At which pressure does the mean nearest-neighbour distance of TaNbIn2Se4 (P-6m2) equal 2.652 Å, within 0.003 Å? Calculations with MACE-MPA-0 in MACE settle it. Only 0, 1.5, 3 and 4.5 GPa can be used. Other settings are not available for runs.

A first calculation at 0 GPa gives 2.692 Å. So far the result is too high. Since pressure usually brings the atoms closer together, the search moves to 1.5 GPa. That run gives 2.671 Å.

A straight line through the last two runs reaches the target at about 2.9 GPa. The nearest available setting is 3 GPa. It gives 2.654 Å. The result meets the target of 2.652 Å within the tolerance. The search stops after three runs.